Finding the biaxial strain in the (111) plane that gives Si (diamond) a chosen band gap

Calculations with rev-vdW-DF2 in CP2K 2026.2 are used to answer one question: at which biaxial strain in the (111) plane does Si (diamond) reach a band gap of 0.456 eV, within 0.020 eV? Only a fixed set of settings can be run: 0, +1.5, +3 and +4.5 %.

The search begins at 0 %, and this run gives 0.686 eV.

The first setting tried was the outermost one available. The value it produced was too high. Only one direction is left open. The next run uses +1.5 % and returns 0.599 eV.

Drawing a straight line through the last two results, we expect the target near +4.0 %. We run at +4.5 %, the closest setting available, and obtain 0.410 eV.

Since the target falls between the values at +1.5 % and +4.5 %, we try +3 %, a setting in between. The result is 0.504 eV.

We have now tried +3 % and +4.5 %, which sit next to each other among the settings. Their results lie on either side of 0.456 eV, but neither is close enough. The best we can report is +4.5 %, with 0.410 eV. A straight line between the two points meets the target at roughly +3.8 %.